The task is to find, among 17 crystals of space group Cm, one with a density of 5.73 g/cm³ within 0.20 g/cm³. Candidates are calculated one by one with PET-MAD-S 1.6 in UPET 0.3.1. Known values of the mean atomic mass for all candidates:

<table>
<tr><th>candidate</th><th>mean atomic mass (u)</th></tr>
<tr><td>Mg6Te5Se</td><td>71.90</td></tr>
<tr><td>Ga6As3P2N</td><td>59.92</td></tr>
<tr><td>Sn2Pb4TeSe2S3</td><td>120.66</td></tr>
<tr><td>Al2PN</td><td>24.74</td></tr>
<tr><td>Cd6TeSe5</td><td>99.74</td></tr>
<tr><td>Al2Ga3In3Sb8</td><td>98.85</td></tr>
<tr><td>AlBAs2</td><td>46.91</td></tr>
<tr><td>Al3In2Sb2P3</td><td>64.70</td></tr>
<tr><td>GaIn2As2P</td><td>80.03</td></tr>
<tr><td>GeSnTeSe</td><td>99.48</td></tr>
<tr><td>Al3GaIn2As6</td><td>69.15</td></tr>
<tr><td>AlGaPN</td><td>35.42</td></tr>
<tr><td>Zr2Ti3</td><td>65.21</td></tr>
<tr><td>Mg5Se2S3</td><td>37.56</td></tr>
<tr><td>Al4Ga2AsP5</td><td>39.76</td></tr>
<tr><td>Al2Ga2P3N</td><td>37.54</td></tr>
<tr><td>GaIn4BN6</td><td>51.99</td></tr>
</table>

Earlier results for crystals of space group Cm show that those with a higher mean atomic mass mostly have a higher density. This guides the choice among the candidates. The search starts with Ga6As3P2N, which gives 5.03 g/cm³. This is too low, so the next candidate has a higher mean atomic mass: GaIn2As2P, at 80.03 u. It gives 5.20 g/cm³. The value is too low. With a higher mean atomic mass of 98.85 u, Al2Ga3In3Sb8 is next and gives 5.24 g/cm³. The result is too low. A crystal with a higher mean atomic mass follows, GeSnTeSe at 99.48 u, and gives 5.81 g/cm³. This crystal meets the target of 5.73 g/cm³ within the tolerance and is the one that was looked for.